Using LDA in Quantum ESPRESSO, I went through 15 crystals that contain lanthanum one at a time to find one with a band gap of 2.67 eV, allowing 0.10 eV. Before these runs, the structures had already been relaxed with r2SCAN.

The table below gives the known mean atomic mass of each candidate.

| candidate | mean atomic mass (u) |
|---|---|
| LaYMgO4 (I4mm) | 45 |
| LaCl3 (P6_3/m) | 61 |
| LiLaZrHfO6 (I-4) | 51 |
| LaNbS4 (I4_1/a) | 60 |
| LaHfNO2 (Pmma) | 73 |
| LaCu2Ge2 (I4/mmm) | 82 |
| La3AlO6 (Amm2) | 54 |
| La2H2C (I-4m2) | 58 |
| LaRh3B2 (P6/mmm) | 78 |
| LaCo2B2 (I4/mmm) | 56 |
| LaMgScO4 (I4mm) | 39 |
| LaAlO3 (cubic perovskite) | 43 |
| LaCrSe3 (R-3c) | 86 |
| LaNi3B2 (P6/mmm) | 56 |
| LaTiAlPbO6 (P4_2/mmc) | 52 |

Among crystals that contain lanthanum, earlier results showed mean atomic mass and band gap mostly moving in opposite directions: a higher mean atomic mass usually meant a smaller band gap. This guided the choice. The search began with LaTiAlPbO6, for which I got 2.18 eV. The result fell short, so the next pick was LaYMgO4, which has a lower mean atomic mass (45 u). That gave 2.68 eV. That was within the tolerance of the target, so this crystal was the one I was looking for.